Our task is to find, among 8 films that contain sulfur, a crystal whose electron affinity is 4.14 eV, within 0.10 eV. Each candidate is calculated in turn with PBE+D3(BJ), using VASP. The crystal structures used here had been relaxed beforehand with PBEsol. The band gap of each candidate is known from earlier calculations and is listed below.

```
candidate        crystal structure    film  band gap (eV)
Zn2SeS(11-20)                  R3m   5.8 Å           2.18
Be2Cd3TeS4(100)              I-4m2   3.9 Å           1.31
CdZnS2(11-20)                 P3m1   5.9 Å           2.35
Sn2SeS3(110)                  Imm2  10.5 Å           0.71
KHS(110)                    P2_1/m   9.5 Å           3.24
Mg2Zn3S5(11-20)                R3m   7.7 Å           2.87
La2SO2(11-20)                P-3m1   8.0 Å           2.56
Na3LiS4(11-20)               P-6m2   8.6 Å           1.35
```

A useful guide comes from earlier results for films that contain sulfur. Those with a larger band gap mostly have a smaller electron affinity, so we pick candidates with this in mind.

1. The first candidate is Sn2SeS3(110), and its electron affinity comes out as 5.12 eV.
2. The result is above the target. We therefore try Na3LiS4(11-20), with a larger band gap of 1.35 eV, and obtain 2.79 eV.
3. The result is below the target. We therefore try Be2Cd3TeS4(100), with a smaller band gap of 1.31 eV, and obtain 3.06 eV.

With three runs completed, the search has found nothing, and it is worth seeing why it stops. The rule guiding the search, applied to the results so far, calls for a band gap between 0.71 eV and 1.31 eV when aiming at 4.14 eV. No untried candidate falls between those values. The closest we came was 5.12 eV, for Sn2SeS3(110).